**Selecting from crystals of two elements by effective electron mass**

The question is which of 12 crystals of two elements reaches an effective electron mass of 0.127 mₑ, with a tolerance of 0.030 mₑ. Candidates are calculated individually with WC in Elk. The crystal structures were relaxed with PBEsol before these calculations. The minimum direct gap of each candidate is known from earlier calculations and is listed below.

| candidate | minimum direct gap (eV) |
|---|---|
| Li3P (P6_3/mmc) | 2.1 |
| CdSe (wurtzite) | 0.5 |
| BaSe (rock salt) | 2.1 |
| AgBr (rock salt) | 2.5 |
| SrTe (rock salt) | 2.3 |
| ZrO2 (fluorite) | 3.8 |
| LiCl (rock salt) | 6.3 |
| HfO2 (fluorite) | 3.7 |
| PbTe (rock salt) | 0.6 |
| LiF (rock salt) | 9.1 |
| TiO2 (fluorite) | 1.8 |
| Li2Se (antifluorite) | 3.3 |

Earlier results for crystals of two elements show that those with a larger minimum direct gap mostly have a larger effective electron mass. This guides the choice of the next candidate.

CdSe is calculated first and gives 0.052 mₑ.

To bring the value up, TiO2 is calculated next, with a larger minimum direct gap of 1.8 eV. It yields 0.676 mₑ.

Fitting a straight line to the last two points gives a target minimum direct gap near 0.7 eV. PbTe, with 0.6 eV, is the nearest candidate left and gives 0.122 mₑ.

The value falls inside the tolerance. This is the crystal the search was for.